## Finding a crystal with a wanted mean nearest-neighbour distance among crystals of space group P3m1

The question is which of 9 crystals of space group P3m1 has a mean nearest-neighbour distance of 2.0705 Å, within 0.0300 Å. We calculate the mean nearest-neighbour distance with optB88-vdW in SIESTA 5.4.2, one candidate at a time. Below is the mean atomic mass of each candidate, which is available before any of the new calculations.

| candidate | mean atomic mass (u) |
|---|---|
| CoCuAg | 77 |
| Ag3Au7Sn2Bi3 | 171 |
| Bi2Te2ICl | 139 |
| ZnBeSe2 | 58 |
| Cd3HgSeS3 | 89 |
| AlBPN | 21 |
| Sc2Te2ICl | 85 |
| In4Se3S | 91 |
| Ti3ReSe3S5 | 61 |

Among crystals of space group P3m1, a higher mean atomic mass has mostly gone together with a larger mean nearest-neighbour distance in earlier results. That trend helps decide which candidate to try next. We started with Bi2Te2ICl, which gives 3.1026 Å. That is too high, so the next candidate should have a lower mean atomic mass. We chose AlBPN, whose mean atomic mass is 21 u, and it gives 1.7908 Å. A linear estimate from the two most recent results gives a mean atomic mass of about 46 u. The nearest remaining crystal is ZnBeSe2, with 58 u, and it gives 2.3123 Å. After three runs, we stop here without a suitable crystal. To meet the target of 2.0705 Å, the mean atomic mass should lie between 21 u and 58 u, as both our results and the search rule indicate. No remaining candidate has mean atomic mass in that interval. The closest we came was ZnBeSe2, with 2.3123 Å.